## Band gap across crystals of space group P2_1/c: progress toward a match

We set out to find which of 12 crystals of space group P2_1/c has a band gap of 7.204 eV, within 0.100 eV, calculating the band gap with PBE in GPAW for one candidate at a time. The geometries entering these calculations come from an earlier relaxation with r2SCAN.

For each candidate we already had the mean atomic mass, as shown in the following table.

```
candidate  mean atomic mass (u)
LuYAl2O6                  41.38
K2TeCl6                   46.50
TaNO                      70.32
ZrSe2                     83.06
AuTeI                    150.49
Ag2Te                    114.45
Bi2O3                     93.19
Ba2TaBiO6                 76.06
K2SnCl6                   45.51
PbSe2O5                   55.64
Na3ScF6                   22.79
K2TiCl6                   37.64
```

The selection was guided by the trend seen earlier for crystals of space group P2_1/c, in which a higher mean atomic mass mostly comes with a smaller band gap.

The search opened with Bi2O3, which gave 2.306 eV. Since the value lay below the target, the next candidate was Na3ScF6, which has a lower mean atomic mass of 22.79 u, and its calculation returned 7.190 eV. This is the crystal that was sought, so the search ended here after two runs.